Among 16 crystals that contain bismuth, one is sought whose maximum zone-centre phonon frequency without LO shift lies within 9 cm⁻¹ of 376 cm⁻¹. The maximum zone-centre phonon frequency without LO shift is obtained candidate by candidate from PET-MAD-S 1.6 calculations in UPET.

Each candidate's mean atomic mass, known beforehand, is given in the table below.

\begin{tabular}{lr}
\hline
candidate & mean atomic mass (u) \\
\hline
CaZrPd4Bi2 (R-3m) & 121.9 \\
Ge2Bi2Se5 (Cm) & 106.5 \\
CuPd2Bi (P-6m2) & 121.3 \\
Bi2Sb2Te5Se (Pm) & 137.8 \\
Cu2GeBiP (P4mm) & 87.9 \\
Ga2In2Bi3P (Pmm2) & 128.4 \\
BiSbSe4 (P-6m2) & 107.8 \\
Ca4NbBiS8 (C2/m) & 51.3 \\
LiCu4Bi2P (P4/mmm) & 88.8 \\
LiBiBr6 (R-3) & 86.9 \\
Cs2CuBiF6 (P4/mmm) & 65.2 \\
NbBiSe4 (Cmmm) & 103.0 \\
IrBiS (Pmn2\_1) & 144.4 \\
ZnCdBi4Se8 (C2) & 117.5 \\
K2AuBi (F-43m) & 121.0 \\
Tl2BiSbTe4 (C2/m) & 156.2 \\
\hline
\end{tabular}

In earlier results for crystals that contain bismuth, those with a higher mean atomic mass have mostly shown a lower maximum zone-centre phonon frequency without LO shift. The search makes use of this. The first calculation, for LiBiBr6, yields 208 cm⁻¹. The result falls short of the target. The next candidate is therefore Ca4NbBiS8, whose mean atomic mass is lower at 51.3 u, and it yields 382 cm⁻¹. With the target of 376 cm⁻¹ met within the tolerance, the search ends here, after two runs, with this crystal.